The volume per atom of crystals that contain zinc: a search for a set value

Here we have 11 crystals that contain zinc. We want one whose volume per atom is 15.46 Å³, give or take 0.50 Å³. The runs use PBE+D3 in Quantum ESPRESSO, one candidate at a time.

We start from the mean atomic mass, which is known for all candidates:

```
candidate  structure  mean atomic mass (u)
Zn5CdTe6        P3m1                 100.4
ZnPbTe2        P-4m2                 131.9
Zn3Sb2         Pn-3m                  87.9
Zn3CdS4        P-43m                  54.6
K2ZnHgAs2      P-6m2                  82.3
K2ZnPbAs2      P-6m2                  83.4
Zn5CdS6         P3m1                  52.6
MgZnCdTe3       P3m1                  97.5
MgZnCdS3        P3m1                  49.7
ZnAl         WC type                  46.2
Zn4SeS3        P-43m                  54.6
```

We choose the next candidate with a rule from earlier results. For crystals that contain zinc, the volume per atom is mostly larger when the mean atomic mass is higher.

First we calculate K2ZnPbAs2. Its volume per atom is 31.60 Å³.

This is too high. So we pick a crystal with a lower mean atomic mass: MgZnCdS3, with 49.7 u. It gives 22.35 Å³.

This lies above the target. So we move to a lower mean atomic mass. ZnAl has 46.2 u and gives 15.32 Å³.

It is within the tolerance, so the search ends with this crystal.